Task: among 11 crystals that contain cobalt, find one with a maximum zone-centre phonon frequency without LO shift of 224 cm⁻¹, within 8 cm⁻¹. Each candidate is calculated in turn with MACE-MPA-0 in MACE. The table below gives the mean nearest-neighbour distance for each candidate. The values come from earlier calculations.

<table>
<tr><th>candidate</th><th>structure</th><th>mean nearest-neighbour distance (Å)</th></tr>
<tr><td>Mn3Ga2Co6Ge</td><td>P-3m1</td><td>2.4681</td></tr>
<tr><td>Co2PdPtSi4</td><td>Pm</td><td>2.3169</td></tr>
<tr><td>CoMo</td><td>Pmma</td><td>2.5682</td></tr>
<tr><td>TaNbCo4</td><td>F-43m</td><td>2.5199</td></tr>
<tr><td>NbCo2Ru</td><td>P4/mmm</td><td>2.6429</td></tr>
<tr><td>FeCo3Ni3Pd</td><td>P4mm</td><td>2.5117</td></tr>
<tr><td>CaZrCo4Si4</td><td>C2/m</td><td>2.3815</td></tr>
<tr><td>HfCoBi</td><td>half-Heusler</td><td>2.6846</td></tr>
<tr><td>Al2Co</td><td>antifluorite</td><td>2.4349</td></tr>
<tr><td>FeCo2S4</td><td>spinel</td><td>2.1600</td></tr>
<tr><td>CoNi3Cu2Sn6</td><td>P-3m1</td><td>2.5821</td></tr>
</table>

For crystals that contain cobalt, those with a larger mean nearest-neighbour distance mostly have a lower maximum zone-centre phonon frequency without LO shift. This guides the choice.

The calculation for Mn3Ga2Co6Ge comes first. It gives a maximum zone-centre phonon frequency without LO shift of 250 cm⁻¹. This is too high, so we need a larger mean nearest-neighbour distance. TaNbCo4 has 2.5199 Å. Its result is 324 cm⁻¹. TaNbCo4 went the wrong way, against the rule of thumb. The mean nearest-neighbour distance alone does not decide the result. We continue. We are above the target, so we look for a larger mean nearest-neighbour distance. The choice falls on HfCoBi, with 2.6846 Å, which gives 219 cm⁻¹. This crystal fits. The search stops here.